## The density of VSi2 (P6_422) as a function of the strain along [11-20] under uniaxial stress

At which strain along [11-20] under uniaxial stress does the density of VSi2 (P6_422) reach 4.68 g/cm³, within 0.01 g/cm³? We answer this with a series of PET-OMat-S calculations in UPET. Runs were possible at -4.5, -3, -1.5 and 0 % and at no other settings, which limits the question to these points.

The first run, at 0 %, gives 4.63 g/cm³.

The value so far was too low. Because stretching a crystal usually lowers its density, the next run used -1.5 %, which gave 4.68 g/cm³. This meets the target of 4.68 g/cm³ within the tolerance, and the search stops.